The share of Te replaced by Se at which Ge2BiSbTe5 (Cm) reaches a given density

The task is to find the share of Te replaced by Se at which Ge2BiSbTe5 (Cm) has a density of 5.863 g/cm³, within 0.030 g/cm³. The runs use PBE in CP2K. The calculations can be done at 0, 20, 60, 80 and 100 % and at no other setting.

The first run is at 100 %. It gives 5.591 g/cm³.

The first run used a setting at one end of the range. Its result was too low. Only settings on one side remain. The next run uses 60 % and gives 5.854 g/cm³.

The tolerance is met. The search stops here.